Search over biaxial strain in the (0001) plane for a given maximum zone-centre phonon frequency without LO shift of GeO2 (P3_121)

The question is which biaxial strain in the (0001) plane brings the maximum zone-centre phonon frequency without LO shift of GeO2 (P3_121) to 891 cm⁻¹, with a tolerance of 1 cm⁻¹. It is answered with PET-OMAD-S calculations in UPET. No runs can be made at settings other than -3, -1.5, 0, +1.5 and +3 %.

The initial run is at 0 %. It gives 898 cm⁻¹. Too high so far. To find out which way to go, a second run is made at -1.5 %, with the result 895 cm⁻¹. From a straight line through the two latest points, the target lies at about -3.5 %. At -3 %, the nearest setting, the result is 891 cm⁻¹. The value falls inside the tolerance, which ends the search.